### Selecting from crystals that contain strontium by volume per atom

The aim was to find, among 14 crystals that contain strontium, a crystal with a volume per atom of 14.499 Å³ within 0.700 Å³. Calculations used LDA in VASP, one candidate after another.

The table gives the mean atomic mass, known beforehand for all candidates.

\begin{tabular}{lrr}
\hline
candidate & structure & mean atomic mass (u) \\
\hline
Ba5SrSnPbO2 & P4/mmm & 113 \\
SrGa2 & P6/mmm & 76 \\
Sr2ZrPbO6 & P4/mmm & 57 \\
SrHf2PbO6 & Fm-3m & 75 \\
BaSrSi12 & Amm2 & 40 \\
BaSr2Sn3O9 & P4/mmm & 54 \\
BaSrHf2O6 & Amm2 & 68 \\
Sr2TiSnO6 & I4/m & 44 \\
Ba2Sr2BiSb & Imm2 & 130 \\
BaSrHfSnO6 & P4mm & 62 \\
Sr2HfTiO6 & P4/mmm & 50 \\
SrLiSb & Pnma & 72 \\
BaSrNb2O6 & Fm-3m & 51 \\
SrCaRu2O6 & I-42m & 43 \\
\hline
\end{tabular}

Among crystals that contain strontium, a higher mean atomic mass mostly goes with a larger volume per atom, according to earlier results. This trend guided the search.

Sr2HfTiO6 was calculated first. It gives 12.484 Å³.

The value is too low. The next candidate, Sr2ZrPbO6, has a higher mean atomic mass of 57 u and gives 14.211 Å³.

This is the crystal that was sought.